The question for InN (wurtzite) is at which biaxial strain in the (0001) plane its volume per atom reaches 16.31 Å³, within 0.02 Å³. I am answering it with PBE+D3(BJ) calculations in SIESTA 5.4.2. Runs are possible only at -0.75, 0, +0.75 and +1.5 %, so the answer has to come from these settings.

I started at 0 %, which gives 16.17 Å³.

The value so far was too low. Since stretching a crystal usually gives it more volume, I moved to +0.75 %, on the side this points to, and obtained 16.32 Å³.

That is close enough to the target of 16.31 Å³, and the search ends here.

Interpolated between my runs, a value of exactly 16.31 Å³ corresponds to roughly +0.700 %.